### Screening crystals that contain zirconium for a chosen mean nearest-neighbour distance

Let's find a crystal among 13 crystals that contain zirconium whose mean nearest-neighbour distance is 2.6765 Å, within 0.0300 Å. We run VASP 6.6.1 with optB88-vdW on one candidate at a time. Here is the mean atomic mass of each candidate, known before the search starts.

```
candidate              mean atomic mass (u)
ZrHfSO (P3m1)                            79
ZrSe2 (R-3m)                             83
ZrNb3N4 (P-6m2)                          53
ZrAl3 (Cu3Au type)                       43
ZrTe (WC type)                          109
ZrC (rock salt)                          52
Zr4TiN5 (R-3m)                           48
ZrPtSi (half-Heusler)                   105
ZrTi2C3 (P-3m1)                          37
ZrTi3N4 (P-6m2)                          36
Zr2HfN3 (I4/mmm)                         67
ZrGaNi (P-62m)                           73
Zr2AlSb3 (P-4m2)                         96
```

For crystals that contain zirconium, earlier results suggest that a higher mean atomic mass mostly goes with a larger mean nearest-neighbour distance. That tells us which candidate to try.

Our first choice is Zr2HfN3, and we get 2.2594 Å. This is below the target. The next crystal is ZrPtSi, whose mean atomic mass of 105 u is higher. It gives 2.6583 Å. This result is close enough to 2.6765 Å, which makes it the crystal we were after.